## Searching among films with (001) faces that contain platinum for a crystal with a chosen density of states near the Fermi level

The aim is to find which of 11 films with (001) faces that contain platinum has a density of states near the Fermi level of 1.884 states/eV per atom, within 0.060 states/eV per atom, calculating one candidate at a time with PBE in Quantum ESPRESSO.

Earlier calculations already provide mean nearest-neighbour distance for all candidates, summarised in this table.

```
candidate        crystal structure                     film  mean nearest-neighbour distance (Å)
Pd2Pt(001)                  I4/mmm                    5.9 Å                                 2.77
Hf2PtSi3(001)                    –   8 Å, Pt at the surface                                 2.52
Pt(001)                        fcc                    6.0 Å                                 2.76
SrPtSi(001)                  P2_13                    9.8 Å                                 2.59
Al2CuAgPt(001)                   –   9 Å, Pt at the surface                                 2.51
PtIrSi2(001)                P2_1/m                   12.2 Å                                 2.41
Ni2Pt3(001)                      –  10 Å, Ni at the surface                                 2.60
GaPt(001)                    P2_13                    7.5 Å                                 2.57
PtRh2(001)                       –  12 Å, Pt at the surface                                 2.69
Ti2PtRu2Si(001)                  –   7 Å, Pt at the surface                                 2.47
NiCu3Pt(001)                     –  13 Å, Pt at the surface                                 2.51
```

Earlier results for films with (001) faces that contain platinum show that those with a larger mean nearest-neighbour distance mostly have a higher density of states near the Fermi level. This guides the choice among the candidates.

Starting with Ti2PtRu2Si(001), the calculation gives 0.692 states/eV per atom. The value lies below the target. A candidate with a larger mean nearest-neighbour distance is needed. PtRh2(001), at 2.69 Å, gives 1.602 states/eV per atom. Joining the last two results by a straight line gives a mean nearest-neighbour distance of about 2.76 Å. Pt(001), with 2.76 Å, is nearest among those left and yields 1.911 states/eV per atom. With this result the crystal that was looked for has been found.